Out of 10 crystals of space group Pm that contain silicon, we want the one with a lattice parameter b of 3.62 Å, within 0.03 Å. Candidates are calculated in turn with PET-OMat-S, using UPET 0.3.1.

Listed below is the known mean atomic mass for each of the candidates.

| candidate | mean atomic mass (u) |
|---|---|
| Si3GeSn2N8 | 36.2 |
| IrRu7Si6Ge2 | 75.8 |
| SiGe3Sn6 | 95.8 |
| Si2GeN4 | 26.4 |
| Hf3IrSi4 | 105.0 |
| Si3Ge3N8 | 29.6 |
| PdPtSi2 | 89.4 |
| SiGeSnN4 | 39.4 |
| HfNi2PtSi4 | 75.4 |
| Ni2Pt2Si3Ge | 83.1 |

The choice follows a trend seen for crystals of space group Pm that contain silicon. Earlier results show that a higher mean atomic mass mostly comes with a larger lattice parameter b.

We start with Si3GeSn2N8: 3.11 Å. That is too low, so the next pick has a higher mean atomic mass: HfNi2PtSi4, at 75.4 u. It gives 3.55 Å. From the last two results, a straight line gives a mean atomic mass of about 81.6 u. Closest among the rest is Ni2Pt2Si3Ge at 83.1 u, which gives 3.50 Å. Against the rule of thumb, Ni2Pt2Si3Ge landed further from the target. The mean atomic mass clearly is not the whole story, so we keep going. Since that is too low, we choose PdPtSi2, with a higher mean atomic mass of 89.4 u, and obtain 3.60 Å. That is close enough to 3.62 Å. This crystal is the answer, and the search took four runs.